The question is at which pressure the density of HfSn3O8 (Cmmm) reaches 8.50 g/cm³, within 0.01 g/cm³. I answered it with r2SCAN calculations in VASP. Any run would have to use one of 0, 1.5, 3 and 4.5 GPa.

The first run, at 3 GPa, gives 8.55 g/cm³. Right now the value is too high. Since pressure raises the density, I moved to 1.5 GPa. The value there is 8.50 g/cm³. This one is within the tolerance. The search is finished.